# Finding the biaxial strain in the (001) plane that gives ZnTe (zinc blende) a set volume per atom

The task was to find the biaxial strain in the (001) plane that brought the volume per atom of ZnTe (zinc blende) to 27.688 Å³, within 0.020 Å³. Calculations were done with PBEsol in Quantum ESPRESSO. The search was limited to the settings for which runs were possible, namely -1, -0.5, 0, +0.5 and +1 %.

We started at 0 %, which gave 27.881 Å³. So far the value had been too high. As stretching a crystal usually gives it more volume, the search continued at −0.5 %, where the result was 27.762 Å³.

Following a straight line through the previous two runs to about −0.81 %, we ran at the nearest setting, −1 %, and obtained 27.641 Å³. The target of 27.688 Å³ fell between the results of two adjacent settings, −1 % and −0.5 %. Neither was within the tolerance, so the search found no setting. The closest result, 27.641 Å³, came from −1 %. A linear estimate placed the target near −0.81 %.